Among 14 crystals that contain nickel, one is sought whose volume per atom equals 18.37 Å³ to within 0.60 Å³. Calculations with PBE in VASP 6.6.1 are made for a single candidate at a time. For each candidate, the mean atomic mass is available in advance, as follows.

<table>
<tr><th>candidate</th><th>structure</th><th>mean atomic mass (u)</th></tr>
<tr><td>BaNi2P2</td><td>I4/mmm</td><td>63.33</td></tr>
<tr><td>AlNi</td><td>WC type</td><td>42.84</td></tr>
<tr><td>Ni3Cu2</td><td>P-3m1</td><td>60.63</td></tr>
<tr><td>Mg5NiTe6</td><td>P-3m1</td><td>78.82</td></tr>
<tr><td>AlNi</td><td>P1</td><td>42.84</td></tr>
<tr><td>TaNiN2</td><td>R-3m</td><td>66.91</td></tr>
<tr><td>AlNi5</td><td>P4/mmm</td><td>53.41</td></tr>
<tr><td>AlNi4</td><td>P-6m2</td><td>52.35</td></tr>
<tr><td>NiSi3</td><td>Cu3Au type</td><td>35.74</td></tr>
<tr><td>TiNi</td><td>CsCl type</td><td>53.28</td></tr>
<tr><td>CaNi2</td><td>cubic Laves</td><td>52.49</td></tr>
<tr><td>FeNi2</td><td>rutile</td><td>57.74</td></tr>
<tr><td>CsNiSn</td><td>P4/mmm</td><td>103.44</td></tr>
<tr><td>NiSe3</td><td>Cu3Au type</td><td>73.90</td></tr>
</table>

For crystals that contain nickel, previous results indicate that the volume per atom is mostly larger where the mean atomic mass is higher, and the search makes use of this.

1. First to be calculated is AlNi (WC type), with a volume per atom of 12.59 Å³.
2. Since the result is below the target, Ni3Cu2 is chosen next for its higher mean atomic mass of 60.63 u. Its result is 11.28 Å³.
3. Ni3Cu2 does not follow the expected trend: its result is further from the target. The mean atomic mass alone is therefore not a reliable guide, and the search carries on. With the value below the target, a candidate with a higher mean atomic mass is needed, and NiSe3 (73.90 u) gives 18.50 Å³.

This meets the target of 18.37 Å³ to within tolerance, and the search among the crystals ends.